The task is to identify which of 13 crystals of space group Cm that contain nitrogen has a band gap within 0.10 eV of 3.53 eV, calculating the band gap with PBEsol in VASP 6.6.1 for one candidate at a time. Already available is the mean atomic mass of every candidate, as shown below.

```
candidate  mean atomic mass (u)
GaAlN2                    31.18
Al5Ga3N8                  28.51
Al3In5N8                  47.94
ScAl2N3                   23.49
YAl3N4                    28.23
ScAl7N8                   21.62
Sc3Al5N8                  23.86
Ga3AlN4                   36.52
Al2GaN3                   27.62
Ga3InN4                   47.50
Al3Ga5N8                  33.85
ScGa7N8                   40.32
ScAl3N4                   22.74
```

Within crystals of space group Cm that contain nitrogen, earlier results link a higher mean atomic mass to a smaller band gap in most cases. Candidates are chosen with this in mind.

1. The search begins with Ga3AlN4, which gives 2.22 eV.
2. The result falls short of the target. Moving to a lower mean atomic mass, we take Sc3Al5N8 (23.86 u), which gives 3.13 eV.
3. Since the value is below the target, the next candidate has a lower mean atomic mass: ScAl7N8 at 21.62 u, giving 3.94 eV.
4. The last two results, on a straight line, place the target near a mean atomic mass of 22.75 u. We take ScAl3N4, the closest of the rest at 22.74 u, and obtain 3.63 eV.

With this result the crystal in question is found, after four runs.